### Work function across a set of films that contain silicon

This section looks for a work function of 4.87 eV, to within 0.05 eV, among 16 films that contain silicon. The work function of each candidate is computed separately with PBE in the unnamed code. The following table gives each candidate with its mean nearest-neighbour distance, taken from earlier calculations.

<table>
<tr><th>candidate</th><th>crystal structure</th><th>film</th><th>mean nearest-neighbour distance (Å)</th></tr>
<tr><td>W3MoSi8(010)</td><td>Cmmm</td><td>11.8 Å</td><td>2.5666</td></tr>
<tr><td>Ti2SiGe(110)</td><td>P2/m</td><td>9.1 Å</td><td>2.5886</td></tr>
<tr><td>W2MoSi6(001)</td><td>C2/m</td><td>13.4 Å</td><td>2.5582</td></tr>
<tr><td>Zr3RuW2Si3(010)</td><td>–</td><td>12 Å, Si at the surface</td><td>2.5952</td></tr>
<tr><td>WMoSi4(100)</td><td>–</td><td>9 Å, Mo at the surface</td><td>2.5412</td></tr>
<tr><td>NiSi(001)</td><td>Pnma</td><td>5.6 Å</td><td>2.2572</td></tr>
<tr><td>Pt2SiGe(010)</td><td>Pmc2_1</td><td>12.2 Å</td><td>2.4196</td></tr>
<tr><td>CaSiGe(11-20)</td><td>R3m</td><td>5.9 Å</td><td>2.6345</td></tr>
<tr><td>SiGe2Pb(11-20)</td><td>P3m1</td><td>6.3 Å</td><td>2.5148</td></tr>
<tr><td>Ta3Nb2Si10(0001)</td><td>–</td><td>11 Å, Nb at the surface</td><td>2.5853</td></tr>
<tr><td>CoNi2Si6(100)</td><td>Immm</td><td>7.6 Å</td><td>2.3281</td></tr>
<tr><td>TiSi(010)</td><td>Pnma</td><td>5.5 Å</td><td>2.4513</td></tr>
<tr><td>CoIrSiGe(100)</td><td>P2_1</td><td>9.4 Å</td><td>2.3881</td></tr>
<tr><td>Ba5LaAl4Si4(010)</td><td>–</td><td>10 Å, La at the surface</td><td>2.8618</td></tr>
<tr><td>Co2Si(100)</td><td>Pnma</td><td>4.9 Å</td><td>2.2974</td></tr>
<tr><td>NiPtSi(11-20)</td><td>P3m1</td><td>7.8 Å</td><td>2.3138</td></tr>
</table>

The choice is guided by earlier results for films that contain silicon, in which a larger mean nearest-neighbour distance mostly coincides with a smaller work function.

1. For the first candidate, SiGe2Pb(11-20), the work function comes out as 4.29 eV.
2. Below the target, the search moves to a smaller mean nearest-neighbour distance and takes CoNi2Si6(100) (2.3281 Å). This gives 4.89 eV.

This crystal meets the target of 4.87 eV within the tolerance, and the search stops.